## Picking one of the crystals of space group R3m by its minimum direct gap

The task was to find a crystal with a minimum direct gap of 4.083 eV, within 0.200 eV, among 11 crystals of space group R3m. Calculations used HSE06@PBE in GPAW, one crystal after another. We did not relax the structures here. That had been done earlier with PBE. The mean atomic mass did not need calculating. It was known for all candidates, as follows.

| candidate | mean atomic mass (u) |
|---|---|
| MgGa2O4 | 33 |
| GaBSbP | 58 |
| CaHfO2F2 | 48 |
| ZnSiN2 | 30 |
| KNO3 | 20 |
| SrZrHfSnO6 | 57 |
| MgSnSeS | 64 |
| GeSnTeS | 88 |
| CdPbSe2 | 119 |
| CdZnS2 | 60 |
| SiSnC2 | 43 |

We relied on a trend seen in crystals of space group R3m. Where the mean atomic mass was higher, the minimum direct gap was mostly smaller. The next candidate was picked on that basis.

CdZnS2 was calculated first. The minimum direct gap was 2.212 eV.

The result was below the target. We chose MgGa2O4, whose mean atomic mass was lower at 33 u. It gave 3.966 eV.

The crystal matched the target. We stopped here.